At which volume per atom does the pressure of Mg (fcc) reach 1.1 GPa, within 0.4 GPa? Calculations with revPBE in VASP 6.6.1 answer this. The search is limited to the settings 20.898, 22.798, 24.698 and 26.597 Å³, since runs are possible there and nowhere else.

Starting at 26.597 Å³, the calculation gives −3.2 GPa. So far the result is too low. It is known that a smaller volume means a higher pressure. This points to 24.698 Å³ as the next setting, which gives −1.4 GPa.

By a linear estimate from the last two runs, the target lies at about 22.1 Å³. The next run uses the nearest setting, 22.798 Å³, and gives 1.3 GPa. That meets the target within the tolerance, so the search finishes with three runs.